At which biaxial strain in the (0001) plane does the mean nearest-neighbour distance of HfSeS (P3m1) come to 2.5597 Å? The tolerance is 0.0005 Å. Runs are done with LDA in VASP. The choice is limited to 0, +0.5, +1 and +1.5 %. Runs at other settings are not possible.

The search starts at 0 %, which gives 2.5523 Å.

The result is too low. From physics, stretching a crystal usually moves its atoms apart. That points to +1 % as the next setting. +1 % gives 2.5595 Å.

This is close enough. The search is complete after two runs.